### Setting the lattice parameter c of AlIn3O6 (R3) by adjusting the share of In replaced by Ga

The question here is at which share of In replaced by Ga the lattice parameter c of AlIn3O6 (R3) reaches 13.929 Å, to within 0.002 Å. We answer it with LDA calculations in VASP. Only the settings 0, 33.3, 66.7 and 100 % are available for runs.

The search begins with a run at 33.3 %, giving 13.922 Å.

That falls short of the target. To find out which way to go, we add a run at 0 %, and it gives 13.928 Å. That is close enough to the target of 13.929 Å, and the search stops after two runs.